The task is to find a Young's modulus of 123.7 GPa, within 10.0 GPa, among 13 crystals of space group I-4m2 that contain nitrogen. Candidates are calculated one at a time using PET-MAD-S 1.6 in UPET.

Known values of the formation energy, from earlier calculations, are as follows:

| candidate | formation energy (eV/atom) |
|---|---|
| Au4IN | 0.56 |
| LiTa2InN4 | -0.79 |
| Hf4CN2 | -1.48 |
| CaMgHN | -0.74 |
| AlIn2Sb2N | 0.04 |
| AlIn2As2N | -0.24 |
| YSc2InN4 | -1.56 |
| AlGa2As2N | -0.29 |
| Y2ScInN4 | -1.51 |
| LiTa2SbN4 | -0.50 |
| YSc2AlGa4N8 | -1.09 |
| ZrHfTi2N4 | -1.93 |
| ZrBN2Cl | -1.38 |

Earlier results for crystals of space group I-4m2 that contain nitrogen show that those with a higher formation energy mostly have a lower Young's modulus. This guides the choice of candidates.

1. We begin with Hf4CN2, which gives 350.9 GPa.
2. Too high. The next choice is AlIn2Sb2N, whose formation energy of 0.04 eV/atom is higher, and its result is 66.7 GPa.
3. The straight line through the last two results reaches the target at a formation energy of about -0.26 eV/atom. Next is AlIn2As2N, whose formation energy of -0.24 eV/atom is nearest, and the result is 94.9 GPa.
4. From the last two results, a linear estimate points to a formation energy of roughly -0.53 eV/atom. Among those left, LiTa2SbN4 is closest with -0.50 eV/atom. It returns 245.7 GPa.
5. A linear estimate from the last two results gives a formation energy of about -0.29 eV/atom. The closest remaining candidate is AlGa2As2N, at -0.29 eV/atom, which yields 130.7 GPa.

With this, the crystal that was looked for is found.